The task is to pick, from 10 crystals with the Heusler structure, a crystal whose minimum direct gap is 0.552 eV, within 0.080 eV. The minimum direct gap is computed with HSE06 in VASP 6.6.1, one candidate after another. The atomic positions and cell shapes were taken from a prior r2SCAN relaxation. The mean atomic mass is already known for every candidate, as listed below.

| candidate | mean atomic mass (u) |
|---|---|
| CsNa2Bi | 96.97 |
| TiFe2Si | 46.91 |
| NaLi2Sb | 39.66 |
| Sr2AuSb | 123.49 |
| NaLi2As | 27.95 |
| Ba2AuSb | 148.35 |
| TaAlFe2 | 79.91 |
| Ba2AgSb | 126.07 |
| Ca2AuSb | 99.72 |
| NaLi2P | 16.96 |

In crystals with the Heusler structure, the mean atomic mass and minimum direct gap have tended to move in opposite directions in earlier results: a higher mean atomic mass mostly means a smaller minimum direct gap. That guides the search.

For the first calculation I took Ca2AuSb. The result is 0.321 eV.

The value is below the target. A crystal with a lower mean atomic mass is needed, so I took CsNa2Bi (mean atomic mass of 96.97 u), and it gives 0.538 eV.

This crystal matches the target within tolerance, which ends the search.